**Candidates among crystals of space group R-3m for a wanted effective electron mass**

I looked for an effective electron mass of 0.7 mₑ, within 0.1 mₑ, among 9 crystals of space group R-3m. Each candidate was calculated in turn, using r2SCAN in VASP. The structures were relaxed first, with PBE. These calculations used them as they were.

Here is the band gap of each candidate from earlier calculations.

| candidate | band gap (eV) |
|---|---|
| BaMgC2O6 | 4.68 |
| Zr3PtS8 | 0.67 |
| Li4AgCl5 | 3.75 |
| NaLiAs2F12 | 5.65 |
| CsNaF2 | 6.24 |
| HfSiO4 | 5.32 |
| Sc4AlN5 | 0.54 |
| Zr3Hf2O10 | 3.88 |
| Ba2TeO | 1.38 |

Among crystals of space group R-3m, a larger band gap mostly goes with a larger effective electron mass. That guides the choice here.

BaMgC2O6 came first, with a result of 0.9 mₑ. Too high. Next was Zr3Hf2O10, with a smaller band gap of 3.88 eV. The result was 1.1 mₑ. The rule of thumb failed for Zr3Hf2O10. Its result moved away from the target, so band gap doesn't decide everything. The search went on. Being above the target, this pointed towards a smaller band gap, so I took Ba2TeO next, with a band gap of 1.38 eV, and got 0.4 mₑ. That falls short. A crystal with a larger band gap should help, so I ran Li4AgCl5, whose band gap is 3.75 eV. It gave 0.8 mₑ. That matches 0.7 mₑ within the tolerance. This is the one. It took four runs.